# Finding the strain along [1-100] under uniaxial stress that gives SiGe3 (P-6m2) a chosen mean nearest-neighbour distance

At which strain along [1-100] under uniaxial stress does the mean nearest-neighbour distance of SiGe3 (P-6m2) reach 2.4208 Å, within 0.0007 Å? This section answers the question with PBEsol calculations in GPAW 26.7.0. Calculations are available at -1, 0, +1 and +2 % and at no other settings.

The search begins with a run at 0 %, which gives 2.4182 Å. We know that stretching a crystal usually moves its atoms apart. With the current value too low, this points to +1 % as the next setting, which gives 2.4212 Å. With this result close enough to 2.4208 Å, the search ends after two runs.